At which biaxial strain in the (010) plane does the mean nearest-neighbour distance of WMo3Te8 (Pmm2) reach 2.7525 Å, within 0.0010 Å? Calculations with rVV10 in the unnamed code answer this. The available settings are limited to -2, -1, 0, +1 and +2 %.

Starting at -1 % gives a value of 2.7589 Å.

So far the value was too high. The next setting, -2 %, lies on the side indicated by the fact that stretching a crystal usually moves its atoms apart. Its result was 2.7528 Å. This is within the tolerance. The search ends after two runs.